Looking for the biaxial strain in its plane that gives In4Se3S (single layer) a band gap of 1.14 eV (within 0.03 eV). Using PBE in VASP 6.6.1. We can compute at 0, +1, +2 and +4 % and at no other settings.

Started at +1 %. Result: 1.29 eV. Value too high so far. Direction unknown, so tried 0 %. Got 1.45 eV. A line through the last two points hits the target near +1.9 %. Closest option is +2 %. Got 1.12 eV. Close enough to 1.14 eV. Search done after three runs.